The question is at which pressure the Fermi velocity of LiCu2Si (Heusler) reaches 11.177 ×10⁵ m/s, within 0.030 ×10⁵ m/s. Calculations with PBEsol in VASP answer it. Calculations are available only at 0, 5, 10, 15 and 20 GPa.

A first calculation at 0 GPa gives 10.716 ×10⁵ m/s. The first run, at the extreme end of the available settings, gives a value below the target, so only the settings on one side remain. The next is 10 GPa, which gives 11.058 ×10⁵ m/s.

Drawn through the last two runs, a straight line meets the target at about 13.5 GPa. The next run is at 15 GPa, the nearest setting, and gives 11.191 ×10⁵ m/s. This lies within the tolerance, and the search ends after three runs.